The energy above the undeformed crystal of ZnSe (zinc blende) should come to 0.4 meV/atom, within 0.1 meV/atom. I search over the shear strain ε_xy, with r2SCAN in the unnamed code. Runs are possible at +0.29, +0.57, +0.86, +1.14, +1.43, +1.71 and +2 % only.

At +0.29 % the result is 0.1 meV/atom.

Current result: too low. Because the energy rises as the crystal is deformed further, the next setting is +0.57 %. It gives 0.4 meV/atom.

This result is within the tolerance, so no further runs are needed.